### Search over biaxial strain in the (0001) plane for a target in-plane stress of Ti5Ge3 (P6_3/mcm)

For Ti5Ge3 (P6_3/mcm), the biaxial strain in the (0001) plane was sought at which the in-plane stress equalled −4.338 GPa to within 0.800 GPa. The in-plane stress was calculated with PBEsol using GPAW. Runs were possible only at the following settings: -2, -1, +1 and +2 %.

Starting at −2 %, the calculation gave a value of −8.157 GPa. The current value was too low, and because more stretching needs more tensile stress, the search turned to the side this implied. At +1 % the result was 3.595 GPa.

Drawing a straight line through the two most recent results gave an estimate of about −1.0 %. At −1 %, the nearest setting available, the value was −3.904 GPa. This met the target of −4.338 GPa within the tolerance, and no further runs were made.